**Finding the right biaxial strain in the (001) plane for the density of Sc2Si2O7 (C2/m)**

Our aim was to tune the biaxial strain in the (001) plane until the density of Sc2Si2O7 (C2/m) came within 0.005 g/cm³ of 3.289 g/cm³. All runs were done in UPET with PET-MAD-S 1.6. Only the settings 0, +1, +2 and +3 % were possible for the runs.

We started at 0 % and got 3.382 g/cm³. Since stretching a crystal usually lowers its density and our value was too high, it made sense to try +1 % next. That run gave 3.349 g/cm³.

From a straight line through the last two runs we expect the target at about +2.8 %. The nearest setting is +3 %, giving 3.286 g/cm³. We stopped here, since this result is within the tolerance. In total the search took three runs.